# Tuning the uniaxial stress of LaLu2YO6 (Pm) by strain along [100] under uniaxial stress

The aim is to determine at which strain along [100] under uniaxial stress the uniaxial stress of LaLu2YO6 (Pm) reaches −1.10 GPa, within 0.20 GPa. This is addressed with calculations at the PBE level in GPAW 26.7.0. Calculations are available only at -2, -1, +1 and +2 %.

The search begins at −2 %, where the result is −2.33 GPa.

Because more stretching needs more tensile stress, a value that is too low points to −1 % as the next setting. This run gives −1.16 GPa.

This is within the tolerance of the target, and the search ends here.